Using PET-MAD-S 1.6+D3(BJ) in UPET, we will search for the biaxial strain in the (001) plane at which the density of SiC3 (P-4m2) comes to 3.372 g/cm³, allowing a deviation of 0.010 g/cm³. Keep in mind that runs can only be done at the following settings: 0, +1.5, +3 and +4.5 %.

Starting at +4.5 %, the result is 3.150 g/cm³. So far the value is too low. Since stretching a crystal usually lowers its density, the next setting should lie on the side this points to, so we try +1.5 %. It gives 3.295 g/cm³. Using a straight line through the two latest results, the estimate is about −0.1 %. The closest setting we can use is 0 %, and it yields 3.372 g/cm³. That is within the tolerance of the target, so the search is finished.